Search among crystals of 5 elements for a given formation energy

Task: find, among 9 crystals of 5 elements, a crystal whose formation energy is −0.5493 eV/atom (tolerance 0.1000 eV/atom). Method: PBE, program: VASP, one candidate per run. The table below gives the known mean atomic mass of each candidate.

```json
[
  {"candidate": "BaSrHfPbO6", "structure": "F-43m", "mean atomic mass (u)": 70.66},
  {"candidate": "CsRbCa2Y2Te6", "structure": "C2/m", "mean atomic mass (u)": 103.50},
  {"candidate": "NaLaZrHfO6", "structure": "F-43m", "mean atomic mass (u)": 52.76},
  {"candidate": "SnPb4Te2SeS2", "structure": "Imm2", "mean atomic mass (u)": 134.58},
  {"candidate": "InTlCu2Se2S2", "structure": "P-4", "mean atomic mass (u)": 83.54},
  {"candidate": "La4MnFeRu2Si4", "structure": "I-42m", "mean atomic mass (u)": 81.74},
  {"candidate": "Ba2SrHfTi2O9", "structure": "P3m1", "mean atomic mass (u)": 52.03},
  {"candidate": "BaSrRuSnO6", "structure": "I-4", "mean atomic mass (u)": 54.07},
  {"candidate": "BaSr2Hf4PbO12", "structure": "P4/mmm", "mean atomic mass (u)": 71.29}
]
```

Among crystals of 5 elements, a higher mean atomic mass has mostly gone with a higher formation energy in earlier results. The search uses this as a guide.

For BaSr2Hf4PbO12, the first candidate, the calculated formation energy is −3.1808 eV/atom. The value is below the target. The next candidate, SnPb4Te2SeS2, has a higher mean atomic mass of 134.58 u and yields −0.4256 eV/atom. Too high, so a lower mean atomic mass is chosen: CsRbCa2Y2Te6, at 103.50 u. Result: −1.3283 eV/atom. After three runs, the search stops here. The rule and the results so far place the mean atomic mass of the wanted crystal between 103.50 u and 134.58 u. No untried candidate has a mean atomic mass in that range. The closest value came from SnPb4Te2SeS2, with −0.4256 eV/atom.